At which pressure does the lattice parameter c of NaAs (P2_12_12_1) come to 10.10 Å, within 0.02 Å? This is answered by PET-OMat-S calculations carried out in UPET. Only 0, 1, 2, 3 and 4 GPa are supported as settings for new runs.

The calculation at 2 GPa yields 10.21 Å.

It is known that pressure usually shortens the lattice parameters. With the current value too high, 3 GPa was therefore chosen next, and 10.13 Å was obtained.

The last step went the right way but not far enough, so 4 GPa is tried next. It gives 10.05 Å.

The search ends without a match. The results for 3 GPa and 4 GPa, which are adjacent settings, bracket 10.10 Å, yet both fall outside the tolerance. 3 GPa comes closest, at 10.13 Å. Linear interpolation places the target at roughly 3.4 GPa.